### A target band gap among films with (110) faces that contain oxygen

Below, 10 films with (110) faces that contain oxygen are examined one at a time until one has a band gap within 0.090 eV of 3.244 eV. Each band gap is calculated with LDA in CP2K. We already have the mean nearest-neighbour distance of every candidate from earlier calculations. These values are:

| candidate | crystal structure | film | mean nearest-neighbour distance (Å) |
|---|---|---|---|
| MgO(110) | zinc blende | 8.0 Å | 1.9196 |
| LaSO(110) | Cmce | 10.9 Å | 2.2087 |
| Mg2ZnGeO4(110) | – | 8 Å, Ge at the surface | 2.0750 |
| ScAsO4(110) | I4_1/amd | 9.5 Å | 1.7603 |
| Mg2ZnHgO4(110) | – | 8 Å, Hg at the surface | 2.0827 |
| TiO2(110) | rutile | 13.0 Å | 1.8516 |
| ZrO2(110) | I4_1/amd | 7.1 Å | 1.9820 |
| ZnO(110) | zinc blende | 9.7 Å | 1.9062 |
| YPO4(110) | I4_1/amd | 9.7 Å | 1.6581 |
| MgZnO2(110) | – | 8 Å, Zn at the surface | 2.0955 |

For films with (110) faces that contain oxygen, earlier results suggest that a larger mean nearest-neighbour distance usually comes with a smaller band gap, and the search follows this.

We start with LaSO(110). Its band gap is 1.620 eV. Too low. Moving to a smaller mean nearest-neighbour distance, the search takes ZrO2(110), at 1.9820 Å, which returns 3.208 eV. This is the crystal we were looking for, and the search ends here.